**Pressure required for a target volume per atom in SiPbP2 (R3m)**

The question was at which pressure the volume per atom of SiPbP2 (R3m) reached 24.92 Å³, within 0.20 Å³. It was answered with PBE+rVV10L calculations in VASP. Runs were available for 0, 2, 4 and 8 GPa, and only for these.

At 0 GPa, the starting point, the result was 26.41 Å³.

2 GPa was run next and gave 24.79 Å³. It lay on the side indicated by physics, since pressure lowers the volume per atom and the value so far had been too high. Since this met the target within the tolerance, the search was complete after two runs.